Among 10 crystals that contain silicon, we look for a volume per atom of 15.4 Å³, with a tolerance of 0.6 Å³. The volume per atom is calculated with r2SCAN in VASP, one crystal after another. The known mean atomic mass of each candidate is given in the following table.

| candidate | structure | mean atomic mass (u) |
|---|---|---|
| Cd4SiGeO8 | P2/m | 48 |
| Si3Sb4 | P-43m | 82 |
| Mo2Si3Ge | Aem2 | 58 |
| Si4GeSn3 | Cmm2 | 68 |
| LiSiBO4 | I-4 | 16 |
| Si4Ge4Sn3Pb | Cm | 81 |
| Zn2SiSnO6 | R3 | 37 |
| IrSi | CsCl type | 110 |
| Co2Ni2SiGe3 | Pm | 60 |
| Ta2NbSi6 | C222 | 69 |

The choice is guided by a trend seen in earlier results for crystals that contain silicon: a higher mean atomic mass mostly means a larger volume per atom. For Co2Ni2SiGe3, the first candidate, the volume per atom is 12.7 Å³. Since the value is too low, we move to Ta2NbSi6, which has a higher mean atomic mass (69 u). The result is 14.5 Å³. That falls short. A crystal with a higher mean atomic mass is next, namely Si4Ge4Sn3Pb at 81 u, giving 25.9 Å³. We did not find the crystal we were looking for. The results and the guiding rule narrow the mean atomic mass down to the range from 69 u to 81 u, yet no untried candidate on our list sits inside it. Of everything computed, Ta2NbSi6's value of 14.5 Å³ came closest.